HSE06 calculations in VASP 6.6.1, one candidate at a time, seek an ionisation energy of 6.5 eV (within 0.1 eV) among 10 films that contain aluminium. The crystal structures were relaxed beforehand with PBE.

Earlier calculations provide the band gap of every candidate, listed below.

```
candidate,crystal structure,film,band gap (eV)
Al2PN(11-20),R3m,8.7 Å,1.5
AlInBiSb(11-20),R3m,4.6 Å,1.6
AlGaSbP(11-20),P3m1,8.3 Å,1.9
Al2GaSb3(11-20),P3m1,6.6 Å,0.6
AlInCdO4(11-20),R3m,5.0 Å,2.2
Al2SbAs(11-20),R3m,12.7 Å,1.4
ScAlN2(10-10),R-3m,4.4 Å,1.0
Al4C3(11-20),R-3m,8.4 Å,1.7
Al5AsP4(100),I-4,4.4 Å,1.4
AlCuS2(110),I-42d,9.4 Å,2.6
```

Among films that contain aluminium, those with a larger band gap have mostly had a higher ionisation energy in earlier results, and the choice of candidates follows this.

Al2PN(11-20) comes first and gives 5.5 eV.

This is too low, so a crystal with a larger band gap comes next: AlInCdO4(11-20), with 2.2 eV. It gives 6.5 eV.

The result is within the tolerance, and this crystal is the one sought.